### Matching a wanted estimated Vickers hardness within crystals that contain aluminium

The question here is which of 14 crystals that contain aluminium has an estimated Vickers hardness of 3.22 GPa, within 0.20 GPa. We calculate the estimated Vickers hardness for one candidate at a time, using PBEsol in the unnamed plane-wave code. From earlier calculations, the formation energy of each candidate is already known. The values are listed below.

| candidate | structure | formation energy (eV/atom) |
|---|---|---|
| Al7Sb2As2P3 | R3m | −0.35 |
| Al3GaSb3P | R3m | −0.18 |
| AlGa5As3P3 | Cm | −0.37 |
| Al4SbAsP2 | Cm | −0.39 |
| Al5Sb3As2 | Imm2 | −0.23 |
| GaAlSb2 | P3m1 | −0.11 |
| Al2GaB3N6 | P3m1 | −0.87 |
| Al3SbAs2 | P3m1 | −0.30 |
| Al3InSb3As | Pm | −0.14 |
| AlGa4P5 | I-4m2 | −0.44 |
| AlIn3Sb3P | R3m | −0.10 |
| AlIn4Sb5 | R3m | −0.07 |
| AlIn5As2P4 | P3m1 | −0.09 |
| GaAlAs2 | P3m1 | −0.37 |

In crystals that contain aluminium, as earlier results show, the estimated Vickers hardness mostly decreases as the formation energy becomes higher. This served as our guide in the search.

The first candidate is Al7Sb2As2P3, and its estimated Vickers hardness comes out as 5.67 GPa. Since the value is too high, the next choice is Al5Sb3As2, with a higher formation energy of −0.23 eV/atom. Its result is 4.91 GPa. Too high, so we move to a higher formation energy. The candidate Al3InSb3As has −0.14 eV/atom and gives 4.23 GPa. The result is above the target. We therefore pick AlIn5As2P4, whose formation energy is higher at −0.09 eV/atom, and obtain 4.43 GPa. Here the result for AlIn5As2P4 went against the trend in formation energy, moving away from the target. We take this into account and continue. To bring the value down, we take AlIn4Sb5, which has a higher formation energy (−0.07 eV/atom). This gives 3.29 GPa. This crystal is the one the search was after. Finding it took five runs in total.